Setting the lattice parameter a of CoNi2B3 (C2/m) through the choice of pressure

Task: find the pressure at which CoNi2B3 (C2/m) has a lattice parameter a of 7.2899 Å ± 0.0020 Å, using PET-OMat-S in UPET. Runs can be done only at 0, 1.5, 3 and 6 GPa.

The first run, at 1.5 GPa, gives 7.2984 Å. So far the result is too high, and pressure usually shortens the lattice parameters. The search therefore moves to 3 GPa and obtains 7.2897 Å.

The result is close enough to 7.2899 Å, and the search ends here. For exactly 7.2899 Å, interpolation between the runs suggests about 2.97 GPa.